## Search over pressure for the density of CdPbTeSe (R3m)

At which pressure does the density of CdPbTeSe (R3m) reach 8.374 g/cm³, within 0.050 g/cm³? Calculations with PBE in CP2K answer this. Values are available at 0, 2, 4 and 8 GPa. Other settings have no entries.

Run 1 is at 0 GPa. The result is 7.380 g/cm³.
The last value was too low. It is known that pressure raises the density. The next run therefore uses 4 GPa, and the result is 7.928 g/cm³.
A linear estimate from the last two runs gives about 7.3 GPa. We run at the nearest setting, 8 GPa, and get 8.369 g/cm³.
This matches the target of 8.374 g/cm³ within the tolerance. The search stops after three runs.